The strain along a shortest lattice vector under uniaxial stress at which MoS2 (single layer) reaches a given band gap

This part of the data set asks at which strain along a shortest lattice vector under uniaxial stress the band gap of MoS2 (single layer) reaches 2.25 eV, within 0.01 eV. The answer comes from calculations with HSE06 in VASP. All crystal structures in this set come from an earlier relaxation with PBE. Calculations exist at -2, -1, 0, +1 and +2 %. Settings in between were not run.

At 0 %, the first calculation gives 2.15 eV.

The result lies below the target. To learn which way to go, a second run is made at -2 %, giving 2.25 eV. The result is within the tolerance, so the search stops here.